The aim was to find the biaxial strain in its plane at which the mean nearest-neighbour distance of PbO (single layer) reached 2.3136 Å, within 0.0010 Å. This was answered with r2SCAN+rVV10+SOC calculations in the unnamed plane-wave code. Runs were possible only at the following settings: 0, +0.75, +1.5 and +3 %.

The first run, at 0 %, gave 2.3073 Å. The value so far was too low. Since stretching a crystal usually moves its atoms apart, the next run used +0.75 %, which gave 2.3142 Å. This was close enough to 2.3136 Å, and the search was closed after two runs.